Mean nearest-neighbour distance among crystals of space group Cm

Goal: a mean nearest-neighbour distance of 2.475 Å, within 0.030 Å. Candidates: 14 crystals of space group Cm. Method: PET-OMat-S in UPET, one candidate per run.

Each candidate's mean atomic mass is known in advance. It is given below.

```
candidate      mean atomic mass (u)
Si5GePb2                       78.4
Al4Ga4PN7                      32.2
Si4GeSn7C4                     66.5
AlCoNi                         48.2
NbPdW2Si5                      78.6
Mg6Te4SeS                      63.9
TiMoSnTe6                     114.2
Ca4LiGaAs4                     53.7
Al3GaIn2N6                     38.7
Zn3Te2S                        80.6
Zr8C3N5                        52.2
B4SbN3                         25.9
Ga5InAs3P3                     65.1
Li4Al2Ga4GeSn                  46.0
```

For crystals of space group Cm, those with a higher mean atomic mass mostly have a larger mean nearest-neighbour distance. This guides the choice. First candidate: TiMoSnTe6. Result: 2.772 Å. This is too high, so we need a lower mean atomic mass. Zn3Te2S has 80.6 u. Its result is 2.490 Å. So this is the crystal we wanted. It meets 2.475 Å.